Among 11 crystals that contain tin, we look for one whose effective electron mass equals 0.31 mₑ within 0.01 mₑ. VASP 6.6.1 calculates the effective electron mass at the PBEsol level for one candidate at a time. A prior PBE relaxation fixes the structures used here. The table below lists the minimum direct gap of each candidate from earlier calculations.

| candidate | minimum direct gap (eV) |
|---|---|
| Ti2Sn3O10 (P-42_1m) | 1.42 |
| SnPbCl4 (R-3m) | 3.04 |
| SrCaTiSnO6 (I-4) | 2.85 |
| SrCaSn2O6 (P4/mmm) | 2.08 |
| HfGeSn2O8 (Imm2) | 1.38 |
| Ba7CaSn8O24 (Pm-3m) | 0.42 |
| Li2ZnSnSe4 (I-4) | 1.42 |
| Si3SnO8 (Pmm2) | 3.02 |
| Mg2SiSnN4 (I-4) | 2.27 |
| HfSi2SnO8 (I-4m2) | 2.53 |
| Si2SnC3 (Cm) | 1.24 |

Earlier results for crystals that contain tin show that a larger minimum direct gap mostly goes with a larger effective electron mass. This guides the choice of the next candidate.

1. First, Si3SnO8 yields 0.33 mₑ.
2. Too high. The next choice is SrCaTiSnO6, with a smaller minimum direct gap of 2.85 eV, and it returns 0.68 mₑ.
3. The value for SrCaTiSnO6 goes the wrong way despite its minimum direct gap. The rule of thumb has limits, and the search carries on. To bring the value down, we pick a crystal with a smaller minimum direct gap, Ba7CaSn8O24 at 0.42 eV. It gives 0.13 mₑ.
4. The straight line through the two latest results hits the target near a minimum direct gap of 1.22 eV. Si2SnC3, at 1.24 eV, is the nearest remaining choice and returns 0.31 mₑ.

That value meets the target, which identifies this crystal and ends the search.